**Search for a given transverse speed of sound among crystals of three elements**

For 9 crystals of three elements, the transverse speed of sound is calculated successively with PBEsol in VASP 6.6.1 until one is found with a value of 2.4 km/s, within 0.1 km/s.

Previous calculations have established the mean nearest-neighbour distance of each candidate, and these values are summarized in the table.

| candidate | structure | mean nearest-neighbour distance (Å) |
|---|---|---|
| ScRh3B | Pm-3m | 2.20 |
| Al4BSb5 | Imm2 | 2.52 |
| CoSbS | P2_13 | 2.35 |
| Ru2SiGe | P2_1 | 2.41 |
| TaW2Mo | Pmmm | 2.74 |
| RbAuTe | P6_3/mmc | 3.05 |
| Al6TeO12 | R-3 | 1.88 |
| InAgSe2 | P-4m2 | 2.60 |
| BaSrGe | half-Heusler | 3.36 |

Earlier results for crystals of three elements show that those with a larger mean nearest-neighbour distance mostly have a lower transverse speed of sound, and this tendency guides the choice of candidates.

The first calculation concerns Al6TeO12 and yields a transverse speed of sound of 5.0 km/s.

As the result is too high, TaW2Mo is chosen next, its mean nearest-neighbour distance of 2.74 Å being larger. It produces 2.8 km/s.

A linear estimate based on the last two calculations gives a mean nearest-neighbour distance of approximately 2.90 Å. The search continues with RbAuTe, whose mean nearest-neighbour distance of 3.05 Å is the nearest available, and obtains 1.5 km/s.

The search ended without a match. The results obtained and the rule that guided the search indicate that the sought crystal would have a mean nearest-neighbour distance between 2.74 Å and 3.05 Å, yet none of the remaining candidates falls within that range. The closest result was that of TaW2Mo, at 2.8 km/s.